For CaMgHfGe2 (Cmmm), we search for the biaxial strain in the (001) plane that gives a volume per atom of 20.731 Å³ within 0.050 Å³. The calculations use PBE in VASP. Only the settings -2, -1, 0, +1 and +2 % are open to calculation.

We start at 0 % and obtain 21.021 Å³. So far the result is too high, and stretching a crystal usually gives it more volume. The search therefore continues with −1 % and obtains 20.743 Å³. This lies within the tolerance of the target, so the search ends.